## The strain along [001] under uniaxial stress that gives Sm3InN (Pm-3m) a chosen volume per atom

For Sm3InN (Pm-3m), the volume per atom depends on strain along [001] under uniaxial stress. The aim is a value of 25.011 Å³, within 0.020 Å³. The calculations are done with PBE in VASP 6.6.1. The settings at which a calculation may be performed are restricted to -0.75, 0, +0.75 and +1.5 %.

Start at 0 %. The result is 25.120 Å³.

So far the result was too high. It is known that stretching a crystal usually gives it more volume. That pointed to -0.75 % as the next setting. The run gave 25.011 Å³. The value is close enough to the target. No further runs are needed.